Using r2SCAN in VASP, we go through 13 crystals of space group I-42d one at a time, looking for a refractive index at 589 nm of 3.024 within 0.070.

We start from known values. Earlier calculations give the following band gaps:

| candidate | band gap (eV) |
|---|---|
| CdSiAs2 | 1.1 |
| CuBSe2 | 1.7 |
| Zn2SiO4 | 3.4 |
| CdGeP2 | 1.2 |
| GeSnP2 | 0.0 |
| CuBS2 | 2.0 |
| ZnSnP2 | 1.3 |
| MgPbP2 | 0.8 |
| AlCuS2 | 2.3 |
| AgGaS2 | 1.5 |
| MgGeP2 | 1.7 |
| ScAgS2 | 2.0 |
| SiSnAs2 | 0.0 |

For crystals of space group I-42d, earlier results suggest a simple rule: a larger band gap mostly means a lower refractive index at 589 nm. We follow it here.

The first candidate is CdGeP2, and its refractive index at 589 nm comes out as 4.412. That is too high, so next we take a crystal with a larger band gap: AlCuS2, whose band gap is 2.3 eV. It gives 2.669. Too low, so we move to a smaller band gap and try CuBS2 (2.0 eV), which gives 3.057. That is within the tolerance, so the search is over.